Runs with PBEsol in SIESTA 5.4.2 determine the biaxial strain in the (0001) plane at which AlGaO3 (R32) has a volume per atom of 9.399 Å³, within 0.009 Å³. Only the settings 0, +0.5, +1 and +1.5 % are available for this search.

The first run, at 0 %, gives 9.273 Å³. So far the result is too low, and stretching a crystal usually gives it more volume. The next run therefore uses +0.5 % and yields 9.336 Å³. A straight line through the last two runs reaches the target at about +1.00 %. The nearest available setting is +1 %, and it gives 9.399 Å³. This meets the target of 9.399 Å³ within the tolerance, so no further run follows.